Which of 11 films that contain germanium has an ionisation energy of 6.392 eV, within 0.090 eV? We calculate the ionisation energy with PBE in VASP 6.6.1, one candidate at a time.

From earlier calculations we already know the band gap of every candidate. Here they are:

```
candidate       crystal structure                     film  band gap (eV)
MgGeO3(001)                  C2/c                   10.3 Å           2.14
Ge3TeSeS(010)                  Cm                    4.0 Å           0.94
Si2GeSn(11-20)                R3m          4.1 Å, H-capped           1.94
GeSn4C3(11-20)                R3m                    7.5 Å           0.39
Ge3Sn(11-20)                 P3m1          8.4 Å, H-capped           0.98
Si3GeO8(010)                 Immm                    9.1 Å           2.85
Ge2SnN4(010)               P2_1/m                    6.4 Å           0.58
SiGe(010)                      Cm          7.9 Å, H-capped           1.18
ZrGeSeO3(001)                   –  11 Å, Se at the surface           0.30
SiGe3(11-20)                 P3m1         11.8 Å, H-capped           0.88
CaGaGeH(11-20)               P3m1                    8.3 Å           0.65
```

We pick candidates with one trend in mind. In earlier results for films that contain germanium, a larger band gap mostly came with a higher ionisation energy.

1. For CaGaGeH(11-20), our first candidate, the calculation gives 4.151 eV.
2. That is too low, so the next candidate should have a larger band gap: MgGeO3(001), with 2.14 eV. It gives 6.621 eV.
3. Fitting a straight line through the last two results, the target lies near a band gap of 2.00 eV. So we try Si2GeSn(11-20), with a band gap of 1.94 eV, and obtain 5.041 eV.

This is where the search stops without a match. Going by the results so far and the rule we used to pick candidates, the crystal we want should have a band gap between 1.94 eV and 2.14 eV. None of the untried candidates falls in that window. The closest we got was MgGeO3(001), with 6.621 eV.